## Matching a required density of states near the Fermi level within a set of crystals that contain boron

Among 9 crystals that contain boron, a crystal with a density of states near the Fermi level of 0.30 states/eV per atom, within 0.01 states/eV per atom, was sought. Candidates were calculated one after another using r2SCAN in the unnamed plane-wave code. For each candidate, mean nearest-neighbour distance was available from earlier calculations and is shown here.

| candidate | structure | mean nearest-neighbour distance (Å) |
|---|---|---|
| LaCo2B2 | I4/mmm | 2.1933 |
| RuOsB4 | Pmm2 | 1.9344 |
| TiNi2B | Heusler | 2.3787 |
| BAs | rock salt | 2.3005 |
| CoW2B2 | Immm | 2.0955 |
| MnB | I4_1/amd | 1.9931 |
| ReB2 | P6_3/mmc | 1.9566 |
| AlNiBN | P4/nmm | 1.6722 |
| LaMgBN | P4/nmm | 1.9713 |

In earlier results for crystals that contain boron, a higher density of states near the Fermi level was mostly found where the mean nearest-neighbour distance was larger. This trend guided the search.

1. LaCo2B2 was calculated first and gave 0.40 states/eV per atom.
2. The result was above the target, so the next candidate had a smaller mean nearest-neighbour distance. This was MnB (1.9931 Å), which gave 0.29 states/eV per atom.

With a result within the tolerance around the target of 0.30 states/eV per atom, this crystal was taken as the match after two runs.